At which biaxial strain in the (0001) plane does the band gap of Mo2Te3Se (P3m1) reach 0.68 eV, within 0.03 eV? Calculations with GLLB-SC in GPAW answer this. Before these calculations, the crystal structures had been relaxed with rev-vdW-DF2. Calculations are available only at the following settings: -1.2, 0, +1.2 and +2.4 %.

At +2.4 %, the result is 0.45 eV. The opening run took the outermost setting and fell short of the target. This leaves a single direction open. Moving to +1.2 % gives 0.70 eV.

That falls within the tolerance, which ends the search. It took two runs in total. Between the runs, an interpolation places 0.68 eV at about +1.30 %.